Crystals of the Cu3Au type screened for a target density

Which of 15 crystals of the Cu3Au type has a density of 12.044 g/cm³, within 0.400 g/cm³? To answer this, the density is calculated with r2SCAN+rVV10 in VASP 6.6.1 for one candidate after another.

Each candidate's mean atomic mass is already available and is shown in the table below.

\begin{tabular}{lr}
\hline
candidate & mean atomic mass (u) \\
\hline
Au3Pd & 174.33 \\
NbRu3 & 99.03 \\
YTl3 & 175.51 \\
ScPt3 & 157.55 \\
Ni3Si & 51.04 \\
Cd3Pd & 110.91 \\
VPt3 & 159.05 \\
Ag3Pd & 107.51 \\
InPd3 & 108.52 \\
Cu3Pd & 74.26 \\
MnFe3 & 55.62 \\
ScIn3 & 97.35 \\
ScRh3 & 88.42 \\
Li3Hg & 55.35 \\
Ag3Hg & 131.05 \\
\hline
\end{tabular}

Among crystals of the Cu3Au type, a higher mean atomic mass has mostly gone together with a higher density in earlier results, and the search uses this to choose the next candidate.

We start with Cd3Pd, which gives 10.024 g/cm³. Since the value is too low, the next choice is Ag3Hg, with a higher mean atomic mass of 131.05 u. The result is 12.069 g/cm³. The result lies within the tolerance, which makes this the crystal the search set out to find.